The goal is the pressure at which SiGe (P3m1) has a mean nearest-neighbour distance of 2.368 Å, to within 0.002 Å. Each run uses PET-MAD-S 1.6 in UPET. Calculations can be done for 0, 1, 2, 3 and 4 GPa and for no other setting.

At 0 GPa, the result is 2.387 Å. So far the result is too high. We know that pressure usually brings the atoms closer together. That points to 2 GPa, which gives 2.368 Å. This is within the tolerance. The search ends.